Which of 9 crystals of space group I4mm has a formation energy of -3.47 eV/atom, within 0.10 eV/atom? The formation energy is calculated with r2SCAN in VASP 6.6.1, one candidate at a time. Known beforehand for all candidates is the mean atomic mass, given here:

```
candidate   mean atomic mass (u)
Ge4SnTe2S3                  76.1
BaSrTi2O6                   41.7
Ba4BiPSe                   124.0
TaSbS5                      66.1
LaGa3Cu                     82.3
CoNiRuSi6                   43.0
Ca3HfTiO7                   38.2
Ca3HfCrO7                   38.6
ReW3O12                     58.1
```

The search is guided by earlier results for crystals of space group I4mm, in which a higher mean atomic mass mostly came with a higher formation energy.

The calculation for CoNiRuSi6 comes first and yields -0.37 eV/atom. This is too high, so the next candidate has a lower mean atomic mass: Ca3HfTiO7, with 38.2 u. It gives -3.45 eV/atom. This matches -3.47 eV/atom within the tolerance. The search ends here.